This entry records a search for the biaxial strain in the (001) plane at which SiGe (zinc blende) has a band gap of 0.687 eV, to within 0.010 eV. All runs use r2SCAN in VASP. Calculations could be carried out only at the following settings: -2.25, -1.5, -0.75 and 0 %.

The first run, at -2.25 %, gave 0.504 eV. Because the first run was made at the extreme setting and its result was too low, the search can proceed in one direction only. The run at -0.75 % followed and gave 0.684 eV. The target is thus met within the tolerance, and the search concludes.